Tuning the uniaxial stress of NbAl10W (R-3) by varying the strain along [0001] under uniaxial stress

The task is to find the strain along [0001] under uniaxial stress that gives NbAl10W (R-3) a uniaxial stress of 4.92 GPa within 0.50 GPa. Each run is an r2SCAN calculation in VASP 6.6.1. Runs are restricted to the following settings: -2, -1, +1 and +2 %.

The first run is at +1 % and gives 2.60 GPa. So far the value is too low. The next setting follows from the fact that more stretching needs more tensile stress, which points to +2 %. Its result is 5.03 GPa.

With this result inside the tolerance, the search is complete after two runs. The runs, interpolated, place exactly 4.92 GPa at around +1.95 %.